## Finding the biaxial strain in the (001) plane that gives Ti3SiO8 (C2/m) a chosen band gap

At which biaxial strain in the (001) plane does the band gap of Ti3SiO8 (C2/m) reach 2.891 eV, within 0.010 eV? This section answers the question with HSEsol calculations in VASP. Before these calculations, the structures had been relaxed with another method, PBEsol. You may choose only among -2, -1, 0, +1 and +2 %, since no other settings can be run.

We start at 0 %. This gives 2.933 eV. That is too high. To find out which way to move, a second run at -1 % is needed. It gives 2.985 eV. A linear estimate from the last two runs puts the target near +0.8 %. The nearest setting we can use is +1 %. It gives 2.860 eV. Here the search stops without success. The results for the neighbouring settings 0 % and +1 % fall on opposite sides of 2.891 eV, and both miss the tolerance. The closer one is +1 %, at 2.860 eV. A straight-line estimate between them gives about +0.6 %.

All runs described so far are summarised below, in the order in which they were performed.

```
strain (%)  band gap (eV)
0                   2.933
-1                  2.985
1                   2.860
```